Among 13 crystals that contain germanium, we seek one with a minimum direct gap of 2.34 eV within 0.07 eV. The minimum direct gap is calculated for one candidate at a time with rev-vdW-DF2 in Quantum ESPRESSO. The candidates and their known mean atomic mass are listed as follows.

```
candidate	mean atomic mass (u)
ZnGe2Sn3O6 (P4mm)	55.2
Mg2GePbO4 (Cm)	49.1
Ge4TeSe3 (Cmc2_1)	81.9
Ge3SnI8 (P-6m2)	112.6
La2GeI2 (R-3m)	120.8
Ge4SnTe4Se (R3m)	99.9
Ge2BiSb3S8 (Cm)	69.7
ZnGeO2 (Cm)	42.5
Ge3SnAsS2Cl (Pm)	63.9
GeBi2Sb2Te7 (P3m1)	135.6
Ge2BrN (Pmn2_1)	59.8
Ge2Bi2Se5 (P-3m1)	106.5
GeBi2P2I2 (R-3m)	115.2
```

Among crystals that contain germanium, previous calculations indicate that a higher mean atomic mass generally accompanies a smaller minimum direct gap, and the selection is made accordingly.

The search starts with Ge4TeSe3, which gives 0.67 eV.

With the result too low, ZnGeO2 is selected for its lower mean atomic mass (42.5 u). Its calculated value is 2.37 eV.

Its result meets the target of 2.34 eV, so this is the crystal that was looked for.